For WSeS (P-3m1) I look for the biaxial strain in the (0001) plane at which the minimum direct gap comes to 1.86 eV, within 0.03 eV, using GFN1-xTB calculations in tblite. I can only run the calculation at -1.5, 0, +1.5 and +3 %, so I will restrict the search to these settings.

To start, I take -1.5 % and get 2.31 eV. My first run used a setting at one end of the range, and the value came out too high. That leaves settings on one side only, so I try +1.5 % next, which gives 1.84 eV. That is within the tolerance, so I stop here.